Solution: a crystal among crystals of space group P312 with a set bulk modulus

Which of 11 crystals of space group P312 has a bulk modulus of 148.36 GPa, within 4.00 GPa? The bulk modulus is calculated with SevenNet-l3i5 in SevenNet 0.13.0, one candidate at a time. For each candidate the volume per atom is already known from earlier calculations:

| candidate | volume per atom (Å³) |
|---|---|
| GaBiTeO6 | 13.27 |
| MnZnTe2 | 24.17 |
| LaTiAsO6 | 12.94 |
| Mn3Zn2CdTe6 | 24.94 |
| SrMnWO6 | 13.89 |
| NbAl10W | 15.76 |
| AlInCu2O4 | 12.12 |
| Pb2SbAs3O12 | 13.77 |
| TaAl10W | 15.71 |
| Zr3Hf3O2 | 17.88 |
| Pb2Sb3AsO12 | 14.77 |

The choice is guided by earlier results for crystals of space group P312, in which a larger volume per atom mostly comes with a lower bulk modulus.

1. Our first choice is TaAl10W, and its bulk modulus is 125.89 GPa.
2. Since the value is too low, we choose LaTiAsO6, whose volume per atom is smaller, at 12.94 Å³. Its result is 135.74 GPa.
3. The value falls short of the target, which points to a crystal with a smaller volume per atom. AlInCu2O4 has 12.12 Å³, and its calculation gives 150.40 GPa.

Its value matches the target of 148.36 GPa within the tolerance, and the search stops after three runs.